The question is at which pressure the density of CoGe (P2_13) reaches 9.45 g/cm³, within 0.04 g/cm³. I answer it with PBE calculations in GPAW 26.7.0. Only the following settings can be run: 0, 5, 10, 15 and 20 GPa.

A first calculation at 0 GPa yields 8.76 g/cm³. The value so far is too low. Since pressure raises the density, I moved to 5 GPa, which gave 9.01 g/cm³. A linear estimate from the last two points puts the target near 13.8 GPa. I ran the closest setting, 15 GPa, and got 9.44 g/cm³. With 9.44 g/cm³ at 15 GPa, the target of 9.45 g/cm³ is met.